The aim here is to find the share of Sb replaced by As at which the mean nearest-neighbour distance of GaAlSb2 (Cm) reaches 2.47 Å within 0.01 Å, using SevenNet-0+D3(BJ) calculations in SevenNet 0.13.0. Runs are available at 0, 25, 50, 75 and 100 % and at no other settings, which means the setting in question can only be one of these.

The initial run is made at 0 % and gives 2.66 Å. The first run sat at one end of the available settings, and its value came out too high. That left settings on one side only, so the search moved to 25 %, which gave 2.56 Å.

A straight line through the last two runs reaches the target at about 47 %, so the nearest available setting, 50 %, is taken next and gives 2.51 Å. From a straight line through the last two runs, the target should be reached at about 70 %. The next run is therefore made at 75 %, the nearest setting available, and gives 2.47 Å. The result is within the tolerance of the target, which concludes the search.